## A target effective hole mass among crystals of four elements

Which of 15 crystals of four elements has an effective hole mass of 0.64 mₑ, within 0.10 mₑ? We calculate the effective hole mass for one candidate at a time with PBEsol in GPAW with local orbitals. The geometries used here come from earlier relaxations with r2SCAN.

For each candidate the minimum direct gap is already known from previous calculations, as shown below.

```
candidate,structure,minimum direct gap (eV)
HfTiGe2O8,C2/m,1.251
Ti2SiSnO8,Imm2,1.427
Hf2SiSnO8,Imm2,2.358
Cd2Pb2Te3Se,P3m1,1.306
Ca2TaBiO6,Fm-3m,1.760
Si2GeSnO8,C2,3.419
MgZnHgS3,P3m1,0.753
Zn2Pb2Se3S,Pm,0.989
Ca2TaBiO6,C2/m,2.367
LiGa2CuSe4,I-4,0.884
AlAgSnTe4,I-4,0.783
Zr2SiSnO8,Imm2,2.229
Zn2Cd2Se3S,Pm,0.814
Si2SnCO8,C2,2.962
ZnCd2Te2Se,Imm2,0.496
```

For crystals of four elements, earlier results link a larger minimum direct gap to a larger effective hole mass in most cases. The choice of candidates follows this rule.

1. The search begins with Zr2SiSnO8, which gives 1.78 mₑ.
2. The value is too high. HfTiGe2O8, with a smaller minimum direct gap of 1.251 eV, comes next and gives 1.71 mₑ.
3. This is too high, so the next candidate has a smaller minimum direct gap: ZnCd2Te2Se, with 0.496 eV. It gives 0.13 mₑ.
4. The last two results, joined by a straight line, point to a minimum direct gap near 0.740 eV. Running MgZnHgS3, whose minimum direct gap of 0.753 eV is the nearest among those left, gives 0.34 mₑ.
5. A straight line through the last two results puts the target at a minimum direct gap of about 1.120 eV. Of those left, Zn2Pb2Se3S comes nearest (0.989 eV), and it gives 0.61 mₑ.

This is the crystal the search was looking for.